Searching sheets that contain tellurium for a target electron affinity

This search covers 10 sheets that contain tellurium. The goal is an electron affinity of 4.91 eV within 0.02 eV, and candidates are calculated one after another using HSEsol in VASP. Before these calculations, all structures had been relaxed with r2SCAN.

From earlier calculations, the band gap of each candidate is already known:

```
candidate      band gap (eV)
ZrHf3Te2Se4S2          0.683
ZrHfTeSe2S             0.656
Bi2Sb2Te4SeS           1.099
SnTe2                  0.242
Hf2TeSe2S              0.714
ScTeCl                 2.942
BiSbTe2S               1.212
WTe2                   1.435
Zr2TeSe2S              0.656
Zr3HfTe2Se4S2          0.655
```

For sheets that contain tellurium, previous results indicate that the electron affinity mostly falls as the band gap rises: a larger band gap tends to mean a smaller electron affinity. The choice of candidate follows this trend. The first candidate is ZrHf3Te2Se4S2, and its electron affinity comes out at 4.82 eV. The result falls short, so we pick Zr3HfTe2Se4S2, with a smaller band gap of 0.655 eV. Its result is 4.89 eV. That result is within the tolerance, so this crystal is the one sought.